Finding the pressure that gives GeTe4C (C2) the wanted volume per atom

This search concerns GeTe4C (C2). We want the pressure at which its volume per atom is 32.6 Å³, within 0.4 Å³. All runs use PBE in VASP. The available settings are 0, 1, 2 and 3 GPa. No other values can be used.

The search starts at 0 GPa, with a result of 35.6 Å³. With 2 GPa we get 28.4 Å³. We chose this setting because the last value was too high and pressure lowers the volume per atom. A straight line through the last two runs reaches the target at about 0.8 GPa. The nearest available setting is 1 GPa. It gives 32.4 Å³. This is within the tolerance, so the search ends.